Aim: among 11 films that contain thorium, find one with a surface energy of 1.200 J/m², within 0.050 J/m². Candidates are calculated one by one with PET-OMat-S in UPET 0.3.1.

Mean nearest-neighbour distance of each candidate, from earlier calculations:

```
candidate,crystal structure,film,mean nearest-neighbour distance (Å)
ThPdSn(110),half-Heusler,7.1 Å,2.849
ThAu2Si2(100),I4/mmm,4.3 Å,2.636
Th2CoN3(100),Immm,5.3 Å,2.078
ThBi2(100),P4/nmm,11.3 Å,3.231
ThHg2(11-20),P6_3/mmc,4.8 Å,3.255
ThOs2Si2(100),I4/mmm,6.3 Å,2.534
ThRu2Ge2(100),I4/mmm,4.2 Å,2.552
ThCd2(11-20),P6/mmm,10.0 Å,3.085
ThWB4(010),Cmmm,4.8 Å,2.047
ThGaRh(10-10),P-62m,18.4 Å,2.770
ThAg2(11-20),P6/mmm,9.6 Å,2.958
```

For films that contain thorium, mean nearest-neighbour distance and surface energy have mostly moved in opposite directions in earlier results: a larger mean nearest-neighbour distance, a lower surface energy. Candidates are picked accordingly.

Starting with Th2CoN3(100), the surface energy comes out as 1.920 J/m². The result is too high. The next candidate is ThRu2Ge2(100), with a larger mean nearest-neighbour distance of 2.552 Å. It gives 1.569 J/m². Straight-line estimate: mean nearest-neighbour distance 3.050 Å. Next: ThCd2(11-20), at 3.085 Å. Result 0.856 J/m². From a linear estimate the target lies at a mean nearest-neighbour distance of about 2.828 Å. ThPdSn(110), with 2.849 Å, comes nearest of those left and gives 1.211 J/m². This crystal meets the target within tolerance, found after four runs. End of search.